## Selection of a crystal by density of states near the Fermi level from crystals of space group P4/mmm

The question is which of 15 crystals of space group P4/mmm has a density of states near the Fermi level of 1.262 states/eV per atom, within 0.030 states/eV per atom. The density of states near the Fermi level is calculated with r2SCAN in Quantum ESPRESSO 7.5, one candidate at a time. The atomic positions and cell shapes had been optimized beforehand with PBE.

The mean atomic mass of each candidate is already known and is listed in the following table.

\begin{tabular}{lr}
\hline
candidate & mean atomic mass (u) \\
\hline
VMoC2 & 43 \\
MnFePd2 & 81 \\
AlMo & 61 \\
TiPdSi2 & 53 \\
Sr2TiTaO6 & 50 \\
ZrRu2Mo & 97 \\
MnAl & 41 \\
TaNbPt6 & 181 \\
Mn6PdRuN2 & 57 \\
TiCo6W & 73 \\
FeNi6Pt & 75 \\
Fe2CoNi & 57 \\
NbAl & 60 \\
RhRe & 145 \\
CoNi2Pd & 71 \\
\hline
\end{tabular}

For crystals of space group P4/mmm, earlier calculations indicate that the density of states near the Fermi level is mostly higher where the mean atomic mass is higher. The search made use of this.

1. For Mn6PdRuN2, the first crystal calculated, the density of states near the Fermi level is 0.733 states/eV per atom.
2. Too low a value calls for a higher mean atomic mass, so RhRe, with 145 u, follows and gives 0.884 states/eV per atom.
3. Since the value falls short of the target, the next candidate is TaNbPt6, whose mean atomic mass is higher at 181 u. Its result is 1.248 states/eV per atom.

Its result meets the target of 1.262 states/eV per atom within the tolerance, which identifies it as the crystal sought.